Screening point defects in crystals that contain scandium by substitution energy

Which of 9 point defects in crystals that contain scandium has a substitution energy of 6.060 eV, within 0.200 eV? The substitution energy is calculated with MACE-MPA-0 in MACE for one candidate at a time.

The change in volume per atom of every candidate is known from previous calculations and is collected in the following table.

<table>
<tr><th>candidate</th><th>crystal structure</th><th>defect</th><th>change in volume (%)</th></tr>
<tr><td>CaSc2O4</td><td>Cmcm</td><td>In-doped, cell of 42 atoms</td><td>-0.224</td></tr>
<tr><td>YScAl2N4</td><td>P2/m</td><td>Mg-doped, cell of 32 atoms</td><td>-0.178</td></tr>
<tr><td>ScAl3N4</td><td>Cm</td><td>Hf-doped, cell of 32 atoms</td><td>0.392</td></tr>
<tr><td>ScB2</td><td>P6/mmm</td><td>W-doped, cell of 24 atoms</td><td>-2.599</td></tr>
<tr><td>YScInN3</td><td>Imm2</td><td>Ti-doped, cell of 30 atoms</td><td>-2.398</td></tr>
<tr><td>MgScGaO4</td><td>R3m</td><td>Ag-doped, cell of 28 atoms</td><td>2.186</td></tr>
<tr><td>ScGa2InN4</td><td>Pm</td><td>C-doped, cell of 32 atoms</td><td>0.581</td></tr>
<tr><td>ScTaB4</td><td>Pmmm</td><td>Nb-doped, cell of 24 atoms</td><td>-0.330</td></tr>
<tr><td>ScAl2GaAs4</td><td>I4/mmm</td><td>C-doped, cell of 32 atoms</td><td>-2.049</td></tr>
</table>

Earlier results for point defects in crystals that contain scandium show that those with a larger change in volume per atom mostly have a higher substitution energy. This relation guides the choice among the candidates.

1. Hf-doped ScAl3N4 is taken first, with a result of 0.236 eV.
2. The result is too low. The next candidate therefore has a larger change in volume per atom: Ag-doped MgScGaO4, at 2.186 %, which gives 5.980 eV.

With this result the search is complete after two runs, and this crystal is the one sought.